The question is which of 10 crystals that contain palladium has a density of 6.18 g/cm³, within 0.20 g/cm³. I answer it by calculating the candidates one after another with PBEsol in GPAW.

The mean atomic mass of each candidate is already known and is listed below.

| candidate | structure | mean atomic mass (u) |
|---|---|---|
| PdPt3Si4 | P2_1/m | 100 |
| Pd6Pt2SiGe7 | Cm | 98 |
| CdPdO2 | P4/mmm | 63 |
| Li4Cd2PdSn | P4/mmm | 60 |
| Pd2SiGe | Pmc2_1 | 78 |
| Cu3Pd | P4/mmm | 74 |
| Al3GaPd2 | Fmm2 | 61 |
| BaPdS2 | Imma | 77 |
| CoNiPd2Ge4 | Pm | 78 |
| PdO | P4_2/mmc | 61 |

Among crystals that contain palladium, earlier results show that a higher mean atomic mass mostly goes with a higher density. I let this guide which candidate to try.

Starting with PdPt3Si4, I get 11.22 g/cm³ for the density. Since the result is too high, I moved to Li4Cd2PdSn, whose mean atomic mass is lower at 60 u. The result is 6.10 g/cm³. This is the crystal I was looking for, so the search ends after two runs.